At which biaxial strain in the (001) plane does the band gap of C (diamond) come to 4.301 eV, within a tolerance of 0.010 eV? Calculations with r2SCAN, carried out in the unnamed plane-wave code, are used to answer this. Runs were possible at -1.5, -1, -0.5 and 0 % only, and the discussion below is confined to these settings.

Beginning at −1.5 %, the first run returns 4.172 eV. The value obtained at the extreme setting used first is too low. This leaves only the settings on one side to be examined, beginning with −0.5 %, for which the calculation gives 4.300 eV. The deviation from the target is within the tolerance. The search is accordingly complete after two runs.